For GaCu2Ir (Heusler), the mean nearest-neighbour distance should reach 2.533 Å, give or take 0.003 Å. The setting varied is the pressure, and each run uses PBEsol in VASP 6.6.1. Runs are available only at the following settings: 0, 5, 10, 15 and 20 GPa.

A first run at 0 GPa yields 2.552 Å. At this point the value is too high. We know that pressure usually brings the atoms closer together. Following that, the next choice is 10 GPa, and the result is 2.514 Å. A linear estimate from the last two runs points to about 5.0 GPa. The run is made at 5 GPa, the nearest available setting, and yields 2.532 Å. This result is close enough to the target of 2.533 Å, and the search stops after three runs.